Targeting a given volume per atom within crystals of space group P3m1

The search covers 13 crystals of space group P3m1, looking for a volume per atom of 31.84 Å³ with a tolerance of 0.80 Å³. Each candidate is calculated separately with r2SCAN+SOC in the unnamed plane-wave code.

For all candidates, the mean atomic mass is available beforehand:

```
candidate   mean atomic mass (u)
V3Ga2WC2                   62.52
Ga3SbAsP                   72.80
Cd5HgS6                    79.58
Zn2TeSe                    84.33
Al3SbAsP                   51.43
Ta2GeC                    111.64
ZrHfMoN3                   67.95
NbSi5C6                    25.45
CdHgTeS                   118.16
Al3Ga2InN6                 34.94
VMo2SiC4                   39.87
TiNb2WC4                   58.20
AlGaBi2                   128.67
```

Earlier results show a trend among crystals of space group P3m1: the mean atomic mass and the volume per atom mostly rise together, so a higher mean atomic mass points to a larger volume per atom. The candidates are chosen accordingly.

The search opens with Al3SbAsP, at 24.12 Å³.

With the result below the target, the search moves to a higher mean atomic mass and takes Zn2TeSe (84.33 u), which gives 25.65 Å³.

The value is too low, which points to a higher mean atomic mass. The next candidate, CdHgTeS at 118.16 u, gives 30.30 Å³.

Since the result falls short of the target, the next choice is AlGaBi2, whose mean atomic mass of 128.67 u is higher. It yields 32.33 Å³.

With this result the crystal sought is found, and no further candidates are examined.